The question here is at which strain along [1-100] under uniaxial stress the maximum zone-centre phonon frequency without LO shift of Ga3InSe2S2 (P3m1) reaches 328 cm⁻¹, within 1 cm⁻¹. We answer it with PBE+D3(BJ) calculations in the unnamed plane-wave code. The choice is limited to -3, -1.5, 0, +1.5 and +3 %. Runs at other settings are not possible.

The search begins at +1.5 %, with a result of 317 cm⁻¹. Too low so far. We need a second point to see the trend, and a run at 0 % gives 320 cm⁻¹. Drawing a straight line through the last two results, we expect the target at about −4.0 %. The nearest setting we can use is −3 %, and it gives 328 cm⁻¹. With this result inside the tolerance, the search is complete. It took three runs in total.